Calculations with WC in SIESTA 5.4.2 are used to determine the biaxial strain in the (001) plane at which SrNbO3 (cubic perovskite) attains a mean nearest-neighbour distance of 2.165 Å, to within 0.001 Å. Only the settings -1, -0.5, 0, +0.5 and +1 % are open to calculation, which means that the value in question has to be located within this fixed set.

Starting at 0 %, one obtains 2.180 Å.

It is known that stretching a crystal usually moves its atoms apart. With the current value too high, this fixes the side on which the search must continue, and the run with -0.5 % returned 2.173 Å.

On a linear estimate based on the last two runs the target lies at roughly -1.07 %. Of the settings available, -1 % comes closest, and there the result is 2.165 Å.

The result falls within the tolerance of the target, and the search is complete after three runs.

The runs described above are collected in the following table in the order in which they were carried out.

```
strain (%)  mean nearest-neighbour distance (Å)
0                                         2.180
-0.5                                      2.173
-1                                        2.165
```